Using PBE in VASP, calculate the band gap of 10 crystals that contain aluminium one by one until one comes to 2.8 eV within 0.1 eV. Formation energy for each candidate, from earlier calculations:

| candidate | structure | formation energy (eV/atom) |
|---|---|---|
| ScAlAs2 | P3m1 | -0.6250 |
| La2MnAl8 | P4/mmm | -0.2652 |
| MnAlNiAg | P4mm | -0.1141 |
| LuYAl2O6 | R3 | -3.2706 |
| Al2BiAs | P3m1 | -0.1338 |
| AlGa4InSb6 | Cm | -0.1487 |
| AlGa2In2N5 | C222_1 | -0.3723 |
| AlInCu2O4 | Imm2 | -1.5492 |
| Al2Co | I4/mmm | -0.4227 |
| Al2GaIn3N6 | C2/m | -0.1347 |

For crystals that contain aluminium, a higher formation energy has mostly gone with a smaller band gap in earlier results. This guides the choice here.

Began with AlGa4InSb6 and got 0.0 eV. Going to a lower formation energy because the value is too low: AlInCu2O4, formation energy -1.5492 eV/atom, result 0.9 eV. Too low, so next a crystal with a lower formation energy: LuYAl2O6 (formation energy -3.2706 eV/atom), which gives 5.3 eV. No crystal found. From what has been calculated, and from the rule the search followed, a suitable crystal ought to have a formation energy somewhere between -3.2706 eV/atom and -1.5492 eV/atom. None of the candidates not yet tried sits in that interval. The nearest value obtained was that of AlInCu2O4, 0.9 eV.